**Which of the films with (010) faces that contain oxygen has the wanted electron affinity**

The question is which of 14 films with (010) faces that contain oxygen has an electron affinity of 3.938 eV, within 0.100 eV. The electron affinity is calculated with PBE in VASP 6.6.1, one candidate at a time. Earlier calculations have already provided the band gap of every candidate, summarised in the table that follows.

| candidate | crystal structure | film | band gap (eV) |
|---|---|---|---|
| Zn2SnO4(010) | Pbam | 14.6 Å | 1.2 |
| Mg3ZnO4(010) | C2/m | 7.6 Å | 1.3 |
| MgZn2CdO4(010) | Cm | 5.1 Å | 1.5 |
| ZnCdO2(010) | Pmc2_1 | 18.2 Å | 0.4 |
| TaNbO5(010) | Cm | 7.7 Å | 2.5 |
| CaV2O6(010) | C2/m | 3.7 Å | 2.5 |
| NbBiO4(010) | P2/c | 11.5 Å | 2.6 |
| MgZnO2(010) | Pmc2_1 | 11.4 Å | 2.1 |
| LiPbIO(010) | C2/m | 4.1 Å | 3.1 |
| TaVO5(010) | P2_1/m | 7.5 Å | 1.7 |
| MgBe3O4(010) | Cm | 4.3 Å | 3.6 |
| Ba2TaBiO6(010) | C2/m | 9.1 Å | 1.0 |
| TeO2(010) | P2_12_12_1 | 10.2 Å | 2.9 |
| GeO2(010) | Pbcn | 10.8 Å | 1.3 |

For films with (010) faces that contain oxygen, earlier calculations indicate that where the band gap is larger, the electron affinity is mostly smaller. This trend steers the search. The crystal Zn2SnO4(010) comes first, and its electron affinity turns out to be 4.992 eV. The value is too high, which points to a larger band gap. The next choice, MgZnO2(010) at 2.1 eV, yields 4.232 eV. Since the result lies above the target, the next candidate should have a larger band gap. The crystal TaNbO5(010), with 2.5 eV, gives 3.999 eV. This meets the target of 3.938 eV within the tolerance, so this crystal is the match, after three runs.